## Dependence of the volume per atom of Mn2ZnSe4 (spinel) on biaxial strain in the (001) plane

The aim is to find the biaxial strain in the (001) plane at which the volume per atom of Mn2ZnSe4 (spinel) reaches 22.069 Å³, within 0.020 Å³. This is determined by calculations with PBE in VASP. Calculations are available only at -1.2, 0, +1.2 and +2.4 %.

The first setting tested was 0 %, giving 21.790 Å³. As the result is too low and stretching a crystal usually gives it more volume, the search was moved accordingly. With +1.2 %, 21.923 Å³ was obtained. A linear estimate from the last two results places the target near +2.5 %. The closest available setting is +2.4 %, which gave 22.070 Å³. At +2.4 %, the result of 22.070 Å³ satisfies the target of 22.069 Å³. In total, three runs were needed.